# Matching a target elastic constant C11 within crystals that contain nitrogen

The aim is to find, among 12 crystals that contain nitrogen, a crystal whose elastic constant C11 is within 20.0 GPa of 131.8 GPa. Each candidate is calculated in turn with PET-OMat-S in UPET.

The formation energy of each candidate, known from earlier calculations, is listed below.

| candidate | structure | formation energy (eV/atom) |
|---|---|---|
| Sc2Ga3InN6 | R3 | -0.75 |
| Zr2TiTaN4 | P4/mmm | -1.55 |
| YNbSN2 | P-6m2 | -1.37 |
| Hf4Mo2BN | P-3m1 | -0.38 |
| Hf4C3N | Pm-3m | -1.27 |
| ZrV6N7 | R-3 | -1.12 |
| Sc4GaN5 | R-3m | -1.57 |
| HfTi3NbN5 | I4mm | -1.61 |
| YSc6N7 | R-3m | -1.92 |
| HgSiPN | P3m1 | 0.13 |
| FeCoN2 | P-4m2 | -0.10 |
| TiMoCN | P4/mmm | -0.65 |

Since earlier results for crystals that contain nitrogen show that a higher formation energy mostly goes with a lower elastic constant C11, the choice follows this trend. First, Hf4C3N is calculated, giving 523.2 GPa. Being too high, the result calls for a higher formation energy. HgSiPN, with 0.13 eV/atom, gives 134.1 GPa. After two runs, HgSiPN meets the target with 134.1 GPa.